Question: which of 9 crystals of space group P4/mmm has a density of 3.8 g/cm³, within 0.4 g/cm³? The density is calculated one candidate at a time with PBE in SIESTA.

Each candidate's mean atomic mass is known in advance, as follows:

| candidate | mean atomic mass (u) |
|---|---|
| BaSrPb2O6 | 74 |
| ZnCuPb2O4 | 76 |
| SrCaO2 | 40 |
| Sr2ZrNbO6 | 46 |
| NbPb2BiO6 | 81 |
| TaRu3W4 | 152 |
| Cr2MoO9 | 29 |
| AlGeAsSe | 63 |
| NiW | 121 |

Among crystals of space group P4/mmm, a higher mean atomic mass has mostly gone with a higher density in earlier results. The search uses this to pick candidates.

1. The search starts at AlGeAsSe, which gives a density of 5.1 g/cm³.
2. Above target. Next is Sr2ZrNbO6, with a lower mean atomic mass of 46 u: 5.4 g/cm³.
3. The result for Sr2ZrNbO6 moved away from the target, against the rule of thumb. Mean atomic mass is not all that counts. The search continues. To bring the value down, Cr2MoO9 is chosen for its lower mean atomic mass (29 u). Result: 3.8 g/cm³.

This crystal is the one that was looked for, and the search ends.